## Screening crystals that contain carbon for bulk modulus

Which of 10 crystals that contain carbon has a bulk modulus of 242.71 GPa, to within 9.00 GPa? The bulk modulus is obtained candidate by candidate from r2SCAN+rVV10 calculations in the unnamed plane-wave code.

Values of mean nearest-neighbour distance for the candidates, obtained in earlier calculations, are collected in the table below.

```
candidate     structure  mean nearest-neighbour distance (Å)
TaC         zinc blende                               2.0799
ZrC         zinc blende                               2.1991
CO2                Cmce                               1.1605
Te2C               Pa-3                               1.9054
TaC            P6_3/mmc                               2.1329
ZrC           rock salt                               2.3517
CO2            P4_2/mnm                               1.1606
Ga2CCl2           P-3m1                               2.3033
CO2                Pa-3                               1.1602
Si3Ge2SnC6        P-62m                               1.8404
```

Among crystals that contain carbon, a larger mean nearest-neighbour distance has in earlier results mostly gone together with a higher bulk modulus, and the selection follows this relation. The first candidate is TaC (P6_3/mmc), with a bulk modulus of 270.93 GPa. As the result exceeds the target, the next candidate has a smaller mean nearest-neighbour distance. This is TaC (zinc blende), at 2.0799 Å, which gives 240.22 GPa. This meets the target: TaC (zinc blende) gives 240.22 GPa. The search took two runs.